We have 8 crystals that contain aluminium. We want one with a quasiparticle mass enhancement of 1.532, give or take 0.040. Each candidate is calculated separately with PBEsol+DMFT in w2dynamics 1.1.5 on the bands of Quantum ESPRESSO 7.5. All structures had been relaxed in advance. That relaxation used PBEsol, a different method. The calculations assume a paramagnet at 600 K.

We already know the maximum instantaneous d-shell moment for every candidate from earlier calculations. Here they are.

<table>
<tr><th>candidate</th><th>structure</th><th>max. instantaneous moment of a d shell (μB)</th></tr>
<tr><td>Al3Fe4</td><td>I4/mmm</td><td>2.10</td></tr>
<tr><td>V2AlFe3</td><td>P4/mmm</td><td>1.83</td></tr>
<tr><td>V2Zn3Al3</td><td>C222</td><td>2.26</td></tr>
<tr><td>AlGaCo2Cu2Ru2</td><td>P4mm</td><td>1.53</td></tr>
<tr><td>MnAl2</td><td>P4/mmm</td><td>2.18</td></tr>
<tr><td>Al3Co4Ge</td><td>Pmmm</td><td>1.34</td></tr>
<tr><td>AlCoNiIr</td><td>Pmmm</td><td>1.57</td></tr>
<tr><td>AlCoCuRu</td><td>P4mm</td><td>1.50</td></tr>
</table>

Earlier results for crystals that contain aluminium show a trend. Those with a larger maximum instantaneous d-shell moment mostly have a larger quasiparticle mass enhancement. We use this to guide our choice.

1. The search starts at AlCoCuRu. There the quasiparticle mass enhancement is 1.598.
2. The target is lower than this. We move to a crystal with a smaller maximum instantaneous d-shell moment. That is Al3Co4Ge, at 1.34 μB. The result is 1.543.

So this crystal matches the target of 1.532. We can stop the search now.